The goal is to find which of 9 crystals of space group I4mm has an effective hole mass of 0.566 mₑ, within 0.010 mₑ. The effective hole mass is calculated with mBJ in VASP 6.6.1, one candidate at a time. The structures used here come from an earlier relaxation with PBEsol. Earlier calculations give the minimum direct gap for every candidate. We collect them in the following table.

```json
[
  {"candidate": "YSc3InN5", "minimum direct gap (eV)": 1.1},
  {"candidate": "HfTiGe2O6", "minimum direct gap (eV)": 3.2},
  {"candidate": "YScAlN3", "minimum direct gap (eV)": 1.4},
  {"candidate": "ZrTiGe2O6", "minimum direct gap (eV)": 3.3},
  {"candidate": "ZrSnPb2O6", "minimum direct gap (eV)": 3.7},
  {"candidate": "HfTiSn2O6", "minimum direct gap (eV)": 2.6},
  {"candidate": "HfSnPb2O6", "minimum direct gap (eV)": 3.8},
  {"candidate": "TiSnPb2O6", "minimum direct gap (eV)": 3.0},
  {"candidate": "ScAlGaN3", "minimum direct gap (eV)": 1.8}
]
```

Earlier results for crystals of space group I4mm show a trend. Those with a larger minimum direct gap mostly have a larger effective hole mass. We use this to guide the choice.

1. The search begins with ZrTiGe2O6. Its effective hole mass is 0.750 mₑ.
2. This is too high. The next choice is ScAlGaN3, which has a smaller minimum direct gap of 1.8 eV. Its result is 0.431 mₑ.
3. Following a linear estimate, the target should lie at a minimum direct gap of about 2.4 eV. No remaining crystal is closer to this than HfTiSn2O6, at 2.6 eV. Its result is 0.571 mₑ.

The search ends with HfTiSn2O6. Its value of 0.571 mₑ meets the target.